### Data on Sr2ZrHfO6 (P4/mmm): mean nearest-neighbour distance versus pressure

This section follows a search for the pressure that brings the mean nearest-neighbour distance of Sr2ZrHfO6 (P4/mmm) to 2.2208 Å, with a tolerance of 0.0030 Å, based on PBEsol runs in VASP. Runs are available at 0, 5, 10 and 20 GPa and at no other settings, which means the setting in question can only be one of these.

The initial run is made at 20 GPa and gives 2.1538 Å.

It is known that pressure usually brings the atoms closer together. With the current value too low, this pointed the search toward 10 GPa, and the run there gave 2.1846 Å.

A straight line through the last two runs reaches the target at about −1.8 GPa, so the nearest available setting, 0 GPa, is taken next and gives 2.2227 Å.

That is close enough to 2.2208 Å to fall within the tolerance, and no further runs were needed.